The question here is at which biaxial strain in the (111) plane the density of MgS (rock salt) reaches 2.554 g/cm³, within 0.005 g/cm³. We answer it with PET-OMat-S calculations in UPET. The available settings are limited to 0, +0.75, +1.5 and +2.25 %.

Our first try is at +1.5 %, which gives 2.565 g/cm³.
Our current value is too high, and stretching a crystal usually lowers its density. The search therefore moves to +2.25 %, which gives 2.538 g/cm³.
No setting reaches the target. The settings +1.5 % and +2.25 % are neighbours, and the target of 2.554 g/cm³ lies between their results, but neither result is within the tolerance. The closer one is +1.5 %, with 2.565 g/cm³. A straight line between the two results would reach the target at about +1.81 %.